### Finding the pressure at which Ga4Cl7 (R-3m) reaches a target mean nearest-neighbour distance

We look for the pressure that brings the mean nearest-neighbour distance of Ga4Cl7 (R-3m) to 2.41 Å (tolerance 0.01 Å), using r2SCAN in VASP 6.6.1. Runs are possible only at 0, 2, 4 and 6 GPa.

The first run, at 4 GPa, gives 2.38 Å. Because pressure usually brings the atoms closer together, a value that is too low calls for a step toward 2 GPa. That run yields 2.39 Å.

The direction is right, but the step is too short. At 0 GPa, the value becomes 2.41 Å. This meets the target of 2.41 Å within the tolerance, and the search stops.